### Worked example: the thickness of a hydrogen-capped film with (11-20) faces at which Si3Sn (P3m1) reaches a given minimum direct gap

We wish to know the thickness of a hydrogen-capped film with (11-20) faces at which the minimum direct gap of Si3Sn (P3m1) comes to 3.5 eV, give or take 0.1 eV. Calculations with LAK, carried out in VASP, will settle the question. It should be borne in mind that the atomic positions and cell shapes come from a prior relaxation with r2SCAN. It should be borne in mind that the computations are limited to 4, 6, 8 and 10 Å.

The opening run is made at 10 Å, and it returns 2.0 eV.
With the first run made at a limit of the range and its value too low, settings on only one side are left for consideration. 6 Å is selected next. The result is 2.8 eV.
Since the last step helped without reaching the target, we carry on to 4 Å and find 3.5 eV.
We are within the tolerance, so the search is complete.